The task is to identify which of 15 films with (100) faces has a work function of 6.10 eV, within 0.07 eV. The work function is calculated with r2SCAN+rVV10 in the unnamed plane-wave code, one candidate at a time.

Earlier calculations provide the mean nearest-neighbour distance for every candidate, as given in the following table.

| candidate | crystal structure | film | mean nearest-neighbour distance (Å) |
|---|---|---|---|
| Al5CoRu(100) | – | 9 Å, Ru at the surface | 2.461 |
| PbSe2(100) | I4/mcm | 9.6 Å | 2.610 |
| NiPdSi2(100) | Pmn2_1 | 5.1 Å | 2.276 |
| ThCoSi3(100) | I4mm | 12.4 Å | 2.398 |
| IrO2(100) | rutile | 4.5 Å | 1.929 |
| Ti2In5(100) | P4/mbm | 9.9 Å | 2.893 |
| NiGe(100) | Pnma | 5.3 Å | 2.323 |
| Hf2TaSi2(100) | P4/mbm | 13.6 Å | 2.570 |
| TiSi(100) | Cmmm | 10.8 Å | 2.623 |
| ZrTi5N6(100) | C2/m | 19.2 Å | 2.093 |
| Ru3W3S2O10(100) | – | 10 Å, S at the surface | 1.969 |
| Al6Co(100) | – | 9 Å, Al at the surface | 2.448 |
| Sr2Ca2BiSbO(100) | I4mm | 11.9 Å | 2.739 |
| NiSi(100) | Pmmn | 13.3 Å | 2.298 |
| BaSrCa2Sb2O(100) | I4mm | 7.2 Å | 2.762 |

The choice of candidates is guided by earlier results for films with (100) faces, in which a larger mean nearest-neighbour distance mostly accompanies a smaller work function.

TiSi(100) is calculated first. Its work function is 3.92 eV. As the result falls short of the target, the next candidate should have a smaller mean nearest-neighbour distance. IrO2(100), at 1.929 Å, is chosen and yields 6.06 eV. This result matches the target within the tolerance, so the crystal is the one being looked for. The search required two runs.